Finding a crystal with the right density among crystals of space group R-3m

Which of these 14 crystals of space group R-3m has a density of 4.950 g/cm³, give or take 0.300 g/cm³? We go through them one by one, computing the density with r2SCAN in GPAW 26.7.0.

Each candidate's mean atomic mass is already available, as listed here:

| candidate | mean atomic mass (u) |
|---|---|
| NaCrSe2 | 58.2 |
| Cs4SeS | 107.1 |
| Rh3Pb2Te2 | 139.8 |
| Na2HCl | 20.6 |
| AuPt | 196.0 |
| TiVC2 | 30.7 |
| KCrS2 | 38.8 |
| TiVGe2 | 61.0 |
| K2SrC2O6 | 26.0 |
| Rh3Pb2S2 | 112.5 |
| NaCrS2 | 34.8 |
| Li3Zn2 | 30.3 |
| Ga13Ge2 | 70.1 |
| TiVSi2 | 38.7 |

For crystals of space group R-3m, earlier results show that the mean atomic mass and the density mostly rise together, with a higher mean atomic mass going along with a higher density, and that guides the search. The first candidate is NaCrS2, with a density of 3.230 g/cm³. Since that is too low, NaCrSe2, with a higher mean atomic mass of 58.2 u, is next. Result: 4.667 g/cm³. So the search stops here, since this crystal is the one we were after, found after two runs.